**Finding the strain along [001] under uniaxial stress that gives RbBr (rock salt) a target mean nearest-neighbour distance**

Here the goal is a mean nearest-neighbour distance of 3.328 Å for RbBr (rock salt), to within 0.005 Å, by adjusting the strain along [001] under uniaxial stress. I did the calculations with PBEsol in ABINIT 10.8.3. Runs are only possible at -3, -2, -1 and 0 %, so I'll stick to those.

At 0 % the first calculation gives 3.432 Å. The current value is too high. I went to −2 % because stretching a crystal usually moves its atoms apart, and that run returned 3.363 Å. A straight line through the last two runs reaches the target at about −3.0 %. The nearest setting I can use is −3 %, which gives 3.329 Å. Since this is within the tolerance, I ended the search here.